Search among crystals that contain chlorine for a given effective hole mass

Question: which of the 14 crystals that contain chlorine has an effective hole mass of 0.74 mₑ, within 0.07 mₑ? The effective hole mass is calculated with PBE in VASP, one candidate at a time. The table lists the band gap of each candidate as obtained in earlier calculations.

```
candidate,structure,band gap (eV)
Cs2SnICl5,I4mm,1.69
Sr2P2CCl2,C2/m,1.62
SrCaBr2Cl2,R3m,4.56
RbSnCl3,cubic perovskite,0.94
Cs2CdPbBr3Cl3,Cmmm,1.69
CsK3Cl4,R-3m,4.93
CsSnI2Cl,Pmmm,1.72
Cs2Sn2Br3Cl3,P4mm,0.70
Li6S2ICl,P4/mmm,3.72
CsKTeCl6,F-43m,2.68
CsAgCl2,Cmcm,2.34
LiAgBrCl,P4/mmm,1.07
CsInCl3,Fm-3m,1.59
LiCl,rock salt,6.29
```

The choice is guided by earlier results for crystals that contain chlorine, in which those with a larger band gap mostly also have a larger effective hole mass. For LiCl, the first candidate, the effective hole mass is 1.19 mₑ. Too high. Next candidate, smaller in band gap: CsK3Cl4 (4.93 eV), with 1.84 mₑ. The result for CsK3Cl4 moved away from the target, against the rule of thumb. So band gap is not all that counts. The search continues. Since the last result is too high, the next candidate has a smaller band gap: CsAgCl2, at 2.34 eV, giving 1.50 mₑ. Above the target, so the choice moves to a smaller band gap. Cs2Sn2Br3Cl3 (0.70 eV) gives 0.08 mₑ. The last two results, joined by a straight line, place the target near a band gap of 1.46 eV. CsInCl3, with 1.59 eV, comes nearest and gives 0.75 mₑ. The target is 0.74 mₑ, and this crystal meets it. Total: five runs.